### Search among crystals of space group P2_1/c for a given band gap

The question is which of 12 crystals of space group P2_1/c has a band gap of 3.590 eV, within 0.200 eV. The band gap is calculated with PBEsol in Quantum ESPRESSO, one candidate after the other.

Below is the formation energy for each candidate. These values come from earlier calculations.

```
candidate  formation energy (eV/atom)
CsInS3                        −0.7589
TaPO                          −1.4572
TiMnS4                        −0.7633
NaAuCl4                       −0.8730
Y2Si2O7                       −3.3295
Ca2TaBiO6                     −2.5286
Ca2ZrSnS6                     −1.4361
LiBO2                         −2.4383
YScAl2O6                      −3.1627
MgNiTe4                       −0.3042
CuBO2                         −1.5575
MnTeSe                        −0.1998
```

The choice follows a trend seen in earlier results for crystals of space group P2_1/c. When the formation energy is higher, the band gap is mostly smaller.

The first candidate is TiMnS4. Its band gap comes out as 0.000 eV.

Below the target, so we move to a lower formation energy. YScAl2O6 has −3.1627 eV/atom and gives 3.256 eV.

Too low. We pick a candidate with a lower formation energy, Y2Si2O7 (−3.3295 eV/atom). The result is 4.980 eV.

The search ends without a match. Based on the results so far and the search rule, the wanted crystal should have a formation energy between −3.3295 eV/atom and −3.1627 eV/atom. No untried candidate has a formation energy in that range. The closest result was for YScAl2O6, with 3.256 eV.